To find the pressure for which the volume per atom of TiVSi (R3m) is 15.7 Å³ (within 0.1 Å³), I ran a series of PET-OMat-S calculations in UPET 0.3.1. Only 0, 3, 6 and 12 GPa can be used as settings.

A first run at 6 GPa results in 15.1 Å³. I found the value to be too low. As pressure lowers the volume per atom, the next setting to try was 0 GPa, and it gave 15.7 Å³. The value is within the tolerance, so the search was complete after two runs.